### Finding the number of layers at which SnS2 (CdI2 type) reaches a target minimum direct gap

The aim is to find the number of layers at which SnS2 (CdI2 type) has a minimum direct gap of 1.686 eV, within 0.005 eV. Each run is a vdW-DF-cx calculation in SIESTA 5.4.2. All calculations start from structures previously relaxed with PBE+D3(BJ). No settings other than 1, 2, 3 and 5 layers can be run.

Run 1, at 5 layers: 1.623 eV. Because the first run sat at the edge of the range and its value was too low, the search can only move in one direction. 3 layers is next and yields 1.689 eV. That meets the target of 1.686 eV. Search complete.